The question is which of 9 crystals of three elements has a formation energy of -0.573 eV/atom, within 0.080 eV/atom. The formation energy is calculated for one candidate at a time with MACE-MPA-0 in MACE.

The following table shows the mean nearest-neighbour distance of the candidates, as obtained in earlier calculations.

| candidate | structure | mean nearest-neighbour distance (Å) |
|---|---|---|
| In4Cu7Au | P2/m | 2.6841 |
| Ti2RuC | P6_3/mmc | 2.2542 |
| In6Sb5N | P31m | 2.5755 |
| GaAlN2 | P-6m2 | 1.9232 |
| Cu2GeSe3 | Cm | 2.3942 |
| CaAl2Si2 | P-3m1 | 2.6146 |
| Li2CO3 | C2/c | 1.5041 |
| TbInAs | P-6m2 | 2.9125 |
| Hf3GeO8 | R3m | 1.8639 |

The choice is guided by earlier results for crystals of three elements. In these, crystals with a larger mean nearest-neighbour distance mostly also have a higher formation energy.

First candidate: CaAl2Si2, with a formation energy of -0.310 eV/atom. That is too high, so the next candidate should have a smaller mean nearest-neighbour distance: Cu2GeSe3, with 2.3942 Å. It gives -0.214 eV/atom. The result for Cu2GeSe3 moved away from the target, against the rule of thumb, so mean nearest-neighbour distance is not all that matters. The search continues. Since the value is too high, a smaller mean nearest-neighbour distance is needed. GaAlN2 has 1.9232 Å and gives -0.780 eV/atom. The last two results, on a straight line, call for a mean nearest-neighbour distance near 2.0955 Å. Ti2RuC comes closest with 2.2542 Å and gives -0.611 eV/atom. With this, the crystal that meets the target of -0.573 eV/atom is found, and the search ends.